The aim is a minimum optical phonon frequency of 167.02 cm⁻¹ for LiGa2Ir (Heusler), within 2.00 cm⁻¹, by changing the pressure. Each setting was calculated with PBEsol, using VASP. One thing to be aware of is that the setting cannot be varied freely. Runs are possible at 0, 3, 6, 9 and 12 GPa and at no other values.

A first run at 0 GPa gives 149.19 cm⁻¹. Starting at an extreme setting has a useful consequence here: the value was too low, so every remaining candidate lies on the same side. The next run used 3 GPa and returned 158.52 cm⁻¹. The last two points, joined by a straight line, hit the target at about 5.7 GPa. The nearest setting to that is 6 GPa, which comes out at 167.34 cm⁻¹. This is close enough to the target of 167.02 cm⁻¹, and the search ends after three runs.

For reference, here is every run in the order it was done.

```
pressure (GPa)  min. optical phonon at Γ (cm⁻¹)
0                                        149.19
3                                        158.52
6                                        167.34
```